For Ti2WGe6 (C222), the share of Ge replaced by Si is varied until the lattice parameter a comes to 4.66 Å within 0.01 Å, with each run calculated by PET-OMAD-S in UPET. At present, the calculations can be carried out at 0, 33.3, 50, 83.3 and 100 % only.

The search begins at 33.3 %, which gives 4.80 Å.

The result lies above the target. To find out which way to move, a second run is made at 0 %, giving 4.86 Å.

The last change moved away from the target, and 50 %, on the opposite side, gives 4.76 Å.

The linear estimate through the last two points is about 100 %. At 100 %, the nearest setting available, the result is 4.66 Å.

Here the result falls within the tolerance around the target 4.66 Å, and the search ends.